Problem: at which biaxial strain in the (0001) plane does the band gap of ScInPN (P3m1) reach 1.847 eV, within 0.020 eV? We answer this with GLLB-SC calculations in GPAW. Structural relaxation was not part of these runs: it had been done before with PBE. Calculations are available only at the following settings: 0, +0.75, +1.5 and +2.25 %.

A first calculation at +1.5 % returns 1.945 eV. Because the result is too high and one run gives no direction, we add a run at +2.25 %, which yields 2.053 eV.

The linear estimate from the last two runs is about +0.82 %. Taking the nearest setting, +0.75 %, we find 1.833 eV. This is within the tolerance, so the search ends.